### Selecting gallium-doped crystals by substitution energy

This entry searches 14 gallium-doped crystals for a substitution energy of -0.4 eV within 0.1 eV. Each candidate is calculated in turn with PBE in VASP.

The table lists the distance to the site's neighbours of every candidate, taken from earlier calculations.

```
candidate	crystal structure	defect	mean distance to neighbours (Å)
Sn3Se4S2	–	Ga-doped, sheet, cell of 27 atoms	2.60
In2PN	P3m1	Ga-doped, cell of 36 atoms	2.21
ZnAl4Pd	I222	Ga-doped, −1.2% biaxial strain in the (100) plane, cell of 24 atoms	2.66
ZrSi2Ge3N8	Imm2	Ga-doped, cell of 28 atoms	2.07
AlIn2As3	I-4m2	Ga-doped, cell of 30 atoms	2.53
ZnHgTeSe	R3m	Ga-doped, cell of 28 atoms	2.75
Zn2GeSnO6	R3	Ga-doped, cell of 40 atoms	2.02
TiTaAl6	P4/mmm	Ga-doped, cell of 32 atoms	2.84
Si4Ge	R-3m	Ga-doped, cell of 30 atoms	2.42
Al2Cu	I4/mcm	Ga-doped, cell of 24 atoms	2.96
Si14GeSn	P-42m	Ga-doped, cell of 32 atoms	2.44
Pt2Ge	P-62m	Ga-doped, cell of 27 atoms	2.61
Sc2Al	P6_3/mmc	Ga-doped, cell of 36 atoms	3.09
SiC	P6_3mc	Ga-doped, cell of 48 atoms	2.01
```

In earlier results for gallium-doped crystals, those whose distance to the site's neighbours is larger mostly have a lower substitution energy. The selection follows this rule, restricted to gallium-doped crystals.

The search begins with Ga-doped Si14GeSn, whose substitution energy comes out at 0.4 eV. This is too high, so a crystal with a larger distance to the site's neighbours is next: Ga-doped TiTaAl6, with 2.84 Å. It gives 0.1 eV. Too high: the search moves to a larger distance to the site's neighbours, choosing Ga-doped Sc2Al (3.09 Å). The result is -0.4 eV. The search stops here, since this crystal meets the target. Total: three runs.